This section determines the biaxial strain in its plane for which the minimum direct gap of WMoS4 (single layer) is 1.70 eV within 0.02 eV. All runs use PBE in VASP. Runs are available at -2, -1, 0, +1 and +2 % and at no intermediate or further settings.

A first run at +2 % results in 1.51 eV. With the first run at the edge of the range giving too low a value, the search could only move in one direction. 0 % was therefore used next and gave 1.71 eV. This meets the target within the tolerance. The search stops here, with two runs made in total.